## Looking among crystals that contain silver for one with a given formation energy

Among 13 crystals that contain silver, which one reaches a formation energy of −0.854 eV/atom, within 0.030 eV/atom? Candidates are calculated one by one with LDA in Quantum ESPRESSO 7.5.

For each candidate, the mean nearest-neighbour distance is available from earlier calculations:

\begin{tabular}{lr}
\hline
candidate & mean nearest-neighbour distance (Å) \\
\hline
Ag3Pd (Cu3Au type) & 2.7994 \\
ZnIn2AgPt4 (P4/mmm) & 2.7441 \\
YAg2 (cubic Laves) & 2.9174 \\
ZnAlCdAgS4 (I-4) & 2.3119 \\
ScAg2 (I4/mmm) & 2.8432 \\
Cu3Ag2AuSn2 (Pm) & 2.7132 \\
AgRuO3 (Fd-3m) & 2.0116 \\
AgBS2 (I-42d) & 2.0630 \\
Ti3Cu2Ag (Pmmn) & 2.5630 \\
CrAg3BrO4 (P4/nmm) & 2.0085 \\
Ag3Sn (P-6m2) & 2.8419 \\
Mg2AgSb (Heusler) & 2.9660 \\
AlCuAg2 (P4/mmm) & 2.7062 \\
\hline
\end{tabular}

To pick the next candidate, it helps that earlier results for crystals that contain silver show the formation energy mostly rising with the mean nearest-neighbour distance: a larger mean nearest-neighbour distance tends to mean a higher formation energy. First up is Ag3Sn, which gives 0.095 eV/atom. With the last result too high, CrAg3BrO4 follows (mean nearest-neighbour distance 2.0085 Å, which is smaller), and it gives −1.055 eV/atom. Drawing a straight line through the last two points, the target sits near a mean nearest-neighbour distance of 2.1542 Å. The closest remaining candidate is AgBS2 at 2.0630 Å, which gives −0.365 eV/atom. To bring the value down, AgRuO3 is next, as its mean nearest-neighbour distance is smaller (2.0116 Å). The result is −0.860 eV/atom. This crystal matches −0.854 eV/atom within tolerance, which ends the search.